To find the biaxial strain in the (0001) plane at which SiO2 (P3_121) has a minimum direct gap of 6.42 eV (within 0.01 eV), I ran a series of PBE+D3 calculations in CP2K 2026.2. No settings other than 0, +1.2, +2.4 and +3.6 % can be used for the runs.

At +2.4 %, the calculation gives 6.47 eV. Too high, but with only one run the direction is unknown. A run at 0 % gave 6.54 eV. A straight line through the last two runs reaches the target at about +4.1 %. The nearest available setting is +3.6 %, which gave 6.42 eV. This meets the target within the tolerance. The search is complete after three runs.